## Biaxial strain in the (100) plane as a means of setting the volume per atom of ZnCdW2O8 (P2)

This section determines the biaxial strain in the (100) plane at which ZnCdW2O8 (P2) attains a volume per atom of 12.240 Å³, within 0.030 Å³, using PET-OMat-S calculations carried out in UPET 0.3.1. Calculations are available at -1.5, 0, +1.5 and +3 % and at no other settings.

The first run, at +3 %, gives 12.820 Å³. The value so far is too high. Since stretching a crystal usually gives it more volume, the next setting is 0 %, which gives 12.433 Å³. Fitting a straight line to the last two runs gives an estimate of about -1.5 % for the target. With -1.5 % as the nearest available setting, the result is 12.253 Å³. Here the result agrees with the target of 12.240 Å³ to within the tolerance, and the search closes after three runs.